At which biaxial strain in the (001) plane does the density of Mn4ZnCdO8 (F222) equal 5.557 g/cm³, within 0.005 g/cm³? The question is answered by PBEsol calculations in Quantum ESPRESSO. The admissible settings for a run are limited to -1.5, 0, +1.5 and +3 %.

At +1.5 %, the first run yields 5.522 g/cm³. At this stage the result was too low. It is known that stretching a crystal usually lowers its density. Accordingly, the search moved to 0 %, where the calculated value was 5.560 g/cm³. As this is within the tolerance of the target value, no further runs were made. The search required two runs. Interpolation between the runs places exactly 5.557 g/cm³ at about +0.12 %.